For CuAu (P4/mmm), the pressure is sought at which the change in volume per atom comes to -2.95 % (within 0.10 %). Calculations with PET-OMat-S in UPET 0.3.1 were used for this. Only a fixed set of settings can be used for the runs, namely 1.5, 3, 4.5 and 6 GPa.

At 6 GPa, a value of -3.81 % is obtained. A result that is too low at the edge of the range leaves only one direction open. Accordingly, 3 GPa was chosen next, giving -2.03 %.

A linear estimate from the last two runs puts the target at about 4.6 GPa. The closest setting available, 4.5 GPa, was used and gives -2.95 %. This falls within the tolerance, so the search is complete after three runs.

A summary of all runs, in the order of execution, is given here.

| pressure (GPa) | change in volume (%) |
|---|---|
| 6 | -3.81 |
| 3 | -2.03 |
| 4.5 | -2.95 |